### Crystals of space group R3m screened by density of states near the Fermi level

Task: among 8 crystals of space group R3m, find one with a density of states near the Fermi level of 0.107 states/eV per atom, within 0.010 states/eV per atom. The density of states near the Fermi level is calculated one candidate at a time with r2SCAN-L in VASP 6.6.1. All crystals were relaxed with r2SCAN first.

Candidates with their known mean atomic mass:

| candidate | mean atomic mass (u) |
|---|---|
| VSiC2 | 25.8 |
| NbSiC2 | 36.3 |
| InAuTe2 | 141.7 |
| WSiC2 | 59.0 |
| GaInCuO4 | 44.6 |
| MoSiC2 | 37.0 |
| InCuTe2 | 108.4 |
| Ge5Sn3 | 89.9 |

In earlier results on crystals of space group R3m, mean atomic masses and densities of states near the Fermi level mostly move in opposite directions: a higher mean atomic mass, a lower density of states near the Fermi level. That guides the choice.

VSiC2 comes first, with a density of states near the Fermi level of 0.529 states/eV per atom. Above target, so InCuTe2 is chosen for its higher mean atomic mass of 108.4 u. It yields 0.112 states/eV per atom. The search ends here, after two runs. This crystal is the one sought.